# How a crystal with a target mean nearest-neighbour distance is picked out from crystals of three elements

Here it is shown how one of 13 crystals of three elements can be found with a mean nearest-neighbour distance within 0.04 Å of 2.68 Å. Each calculation is made with r2SCAN in VASP 6.6.1 and covers a single candidate.

Each candidate has a known mean atomic mass, and these values are listed in the following table.

```
candidate         mean atomic mass (u)
Ir4SiGe3 (Pm)                    126.9
PdPbS2 (Imma)                     94.4
Hf2Ta3N5 (Amm2)                   97.0
CdAl2O4 (spinel)                  32.9
PtPb3P2 (P1)                     146.4
Ti4FeS8 (C2/m)                    38.8
LaY2Cd3 (P-3m1)                  109.0
PdPtSi2 (Pm)                      89.4
Al5NiCu (Cm)                      36.7
Ti3Cu5Mo2 (P3m1)                  65.3
InAu3Pd (P3m1)                   162.4
NiCu6Pt (P-6m2)                   79.4
TlPbI3 (Cmcm)                    158.5
```

Among crystals of three elements, a higher mean atomic mass has mostly been found together with a larger mean nearest-neighbour distance in earlier results. The search is guided by this rule.

A value of 2.54 Å is obtained for PtPb3P2, the first candidate. The value is too low. The next candidate is therefore InAu3Pd, whose mean atomic mass of 162.4 u is higher, and 2.70 Å is found for it. Since the result is close enough to the target, 2.68 Å, this crystal is taken as the answer.